The question here is which pressure gives YScAlN3 (Amm2) a mean nearest-neighbour distance of 2.118 Å, within 0.001 Å. It is answered by a series of r2SCAN calculations in VASP 6.6.1. Calculations are available only at the settings 0, 4, 8 and 12 GPa.

The initial run is made at 0 GPa and gives 2.126 Å.

The value so far is too high. Since pressure usually brings the atoms closer together, the next run used 8 GPa, which gave 2.118 Å.

This meets the target of 2.118 Å within the tolerance, and the search concludes after two runs.